The question is which share of Cl replaced by Br brings the mean nearest-neighbour distance of CdCl2 (R-3m) to 2.685 Å, within 0.007 Å. Calculations with PET-MAD-S 1.6+D3(BJ) in UPET answer it. The available settings are 0, 33.3, 50, 83.3 and 100 %. No others can be run.

First setting: 100 %. Result: 2.779 Å. The first setting lay at the edge of the range. The resulting value was too high. The search could only continue in one direction. It continued with 83.3 %. The value there is 2.724 Å.

The direction was right, the step too short. So the search continues to 33.3 %. The result is 2.663 Å. A straight line through the last two runs reaches the target near 51 %. The nearest available setting is 50 %. It gives 2.683 Å. This is within the tolerance. The search ends.